## Finding the biaxial strain in the (001) plane that gives LiLaPbP2 (Pmmm) the wanted mean nearest-neighbour distance

At which biaxial strain in the (001) plane does the mean nearest-neighbour distance of LiLaPbP2 (Pmmm) reach 2.6994 Å, within 0.0010 Å? To answer this, we ran PBE calculations in GPAW 26.7.0. The available runs cover -2.25, -1.5, -0.75 and 0 %, and nothing in between or beyond.

At 0 %, the first result is 2.7086 Å.

So far the result is too high. We know that stretching a crystal usually moves its atoms apart, so the search moves to -0.75 %. That run gives 2.6988 Å.

This lands within the tolerance around the target of 2.6994 Å, so no further runs are needed.

An interpolation between the runs puts the exact value of 2.6994 Å at about -0.704 %.